# Finding a target band gap among crystals of space group R3m that contain oxygen

Among 11 crystals of space group R3m that contain oxygen, the search looks for one with a band gap of 1.72 eV (within 0.10 eV). Each candidate is calculated separately with PBE in VASP 6.6.1. Previous calculations provide the formation energy of each candidate. They are summarised in the table below.

```
candidate     formation energy (eV/atom)
ZnAl2O4                            -2.48
Mg2Zn5CdO8                         -1.66
CaMgFe4O8                          -1.65
Zr3Ti2Pb5O15                       -2.42
ZnCuO2                             -0.90
MgZn2CdO4                          -1.60
Sc2ZnO4                            -2.85
ZnAlInO4                           -2.03
TiBiO3                             -2.00
AlCuSeO                            -0.93
V3RuO6                             -1.68
```

Within crystals of space group R3m that contain oxygen, previous results show an opposite trend between the two properties: as the formation energy increases, the band gap mostly decreases. The next candidate is chosen with this in mind. For the first candidate, CaMgFe4O8, the calculation gives 0.00 eV. Too low, so the next choice is ZnAl2O4, whose formation energy is lower (-2.48 eV/atom). The result is 2.59 eV. Drawing a straight line through the last two points gives a formation energy of roughly -2.20 eV/atom for the target, and the nearest remaining candidate, ZnAlInO4 (-2.03 eV/atom), yields 1.75 eV. This crystal fits the search, and no further candidates are needed.